The task is to pick, from 11 films with (110) faces, a crystal whose ionisation energy is 4.373 eV, within 0.070 eV. The ionisation energy is computed with WC in SIESTA, one candidate after another. For the structures themselves, a relaxation with PBEsol was done first, and these calculations start from it.

The band gap values below come from earlier calculations, one for each candidate.

```json
[
  {"candidate": "Ge3Sn(110)", "crystal structure": "C2/m", "film": "11.9 Å, H-capped", "band gap (eV)": 0.47},
  {"candidate": "LaTaN2O(110)", "crystal structure": "Fmmm", "film": "8.4 Å", "band gap (eV)": 1.09},
  {"candidate": "Mg3Zn2O5(110)", "crystal structure": "I4/mmm", "film": "4.2 Å", "band gap (eV)": 2.01},
  {"candidate": "In2SbAs(110)", "crystal structure": "–", "film": "9 Å, Sb at the surface", "band gap (eV)": 0.73},
  {"candidate": "SnC(110)", "crystal structure": "zinc blende", "film": "5.3 Å, H-capped", "band gap (eV)": 2.29},
  {"candidate": "TiRhAs(110)", "crystal structure": "–", "film": "8 Å, As at the surface", "band gap (eV)": 0.17},
  {"candidate": "SiGeO4(110)", "crystal structure": "C222_1", "film": "10.0 Å", "band gap (eV)": 3.55},
  {"candidate": "ZrHfO4(110)", "crystal structure": "I4_1/a", "film": "3.6 Å", "band gap (eV)": 3.65},
  {"candidate": "MgSiAs2(110)", "crystal structure": "I-42d", "film": "10.5 Å", "band gap (eV)": 0.93},
  {"candidate": "In2AsP(110)", "crystal structure": "–", "film": "9 Å, P at the surface", "band gap (eV)": 1.00},
  {"candidate": "GaN(110)", "crystal structure": "zinc blende", "film": "4.9 Å", "band gap (eV)": 1.35}
]
```

Earlier results for films with (110) faces suggest that a larger band gap usually goes with a higher ionisation energy, and we use that to guide the choice. First up is In2AsP(110), and its ionisation energy is 5.072 eV. This is too high. Going to a smaller band gap leads to TiRhAs(110), at 0.17 eV, which gives 3.991 eV. Fitting a straight line to the last two results suggests a band gap of about 0.46 eV. Among the remaining candidates, Ge3Sn(110) (0.47 eV) is nearest, and it gives 4.332 eV. With this result the crystal counts as a match for 4.373 eV, and no further candidates need to be checked.